The pressure at which the lattice parameter c of CoNi2WO6 (R3) reaches 14.1648 Å, within 0.0100 Å, is sought here by calculations with PBE in GPAW. The settings considered here are restricted to 0, 2, 4, 6 and 8 GPa.

The first run, at 6 GPa, yields 13.9972 Å.

It is known that pressure usually shortens the lattice parameters. With the current value too low, the calculation was therefore repeated at 2 GPa, which yielded 14.1062 Å.

A straight line through the last two runs reaches the target at about −0.2 GPa. The nearest available setting, 0 GPa, gives 14.1697 Å.

With this value, the target of 14.1648 Å is met within the tolerance, so the search was ended after three runs.